For HgF2 (fluorite), we search for the strain along [111] under uniaxial stress that gives a minimum direct gap of 2.85 eV within 0.01 eV, using HSE06@PBE in GPAW 26.7.0. All structures use geometries that r2SCAN relaxed beforehand. The data set contains runs at -2.4, -1.6, -0.8 and 0 % only.

At −1.6 %, the first calculation yields 2.90 eV. The value lies above the target. A single run cannot tell the direction, so we try −0.8 % next and obtain 2.94 eV. Drawing a straight line through the last two results, we expect the target at about −2.60 %. The run at −2.4 %, the nearest option, yields 2.85 eV. The result is close enough to the target, and no further run is needed.